# Searching crystals of three elements for one with the wanted longitudinal speed of sound

Here is the search for a longitudinal speed of sound of 4.5 km/s, within 0.1 km/s, among 8 crystals of three elements. The longitudinal speed of sound was calculated for one candidate at a time, with PBE+D3 in SIESTA.

From earlier calculations, the mean nearest-neighbour distance of each candidate is as follows:

```
candidate         structure  mean nearest-neighbour distance (Å)
Al3As2P                Imm2                                2.414
K3LiBr4               Pm-3m                                3.217
GaInP2                P-4m2                                2.449
Cd2SeS                  R3m                                2.570
LaAlO3     cubic perovskite                                2.056
CdSnO3                  R32                                2.149
GaAlSb2               P-4m2                                2.684
Na6CdI8               Fm-3m                                3.122
```

Past results for crystals of three elements show the mean nearest-neighbour distance and longitudinal speed of sound moving in opposite directions for the most part, with a larger mean nearest-neighbour distance generally meaning a lower longitudinal speed of sound. That shaped the order of the search. For GaInP2, the first candidate, the longitudinal speed of sound came out as 5.3 km/s. Too high, so I moved to a crystal with a larger mean nearest-neighbour distance, namely GaAlSb2 (2.684 Å), which gave 4.5 km/s. So this is the crystal in question, and the search ended after two runs.